**A hunt through crystals that contain indium for a target band gap**

Which of 11 crystals that contain indium has a band gap of 1.520 eV, within 0.100 eV? To find out, we calculate the band gap with r2SCAN+D3(BJ)-ATM in the unnamed code, one candidate at a time. From previous calculations, the candidates have these values of mean nearest-neighbour distance:

```json
[
  {"candidate": "GaInF6 (R-3)", "mean nearest-neighbour distance (Å)": 1.911},
  {"candidate": "GaIn3Se4 (Cm)", "mean nearest-neighbour distance (Å)": 2.571},
  {"candidate": "In2CuAsS2 (I-4m2)", "mean nearest-neighbour distance (Å)": 2.436},
  {"candidate": "In4SbP3 (P-43m)", "mean nearest-neighbour distance (Å)": 2.600},
  {"candidate": "InHO (Fddd)", "mean nearest-neighbour distance (Å)": 2.022},
  {"candidate": "Sc3InN4 (Pmm2)", "mean nearest-neighbour distance (Å)": 2.134},
  {"candidate": "Al2GaInTeSe3 (Cm)", "mean nearest-neighbour distance (Å)": 2.491},
  {"candidate": "Ga3InTeSeS2 (P3m1)", "mean nearest-neighbour distance (Å)": 2.495},
  {"candidate": "Al2In2As3P (Fmm2)", "mean nearest-neighbour distance (Å)": 2.457},
  {"candidate": "Al3InN4 (P3m1)", "mean nearest-neighbour distance (Å)": 1.906},
  {"candidate": "InAs (zinc blende)", "mean nearest-neighbour distance (Å)": 2.635}
]
```

Past results for crystals that contain indium point the way, since a larger mean nearest-neighbour distance in these crystals has mostly come with a smaller band gap. InAs goes first, and its band gap comes out at 0.148 eV. The result is below the target, so we turn to a crystal with a smaller mean nearest-neighbour distance, namely Al2In2As3P (2.457 Å), which gives 1.476 eV. This crystal fits the target of 1.520 eV, and the search ends here.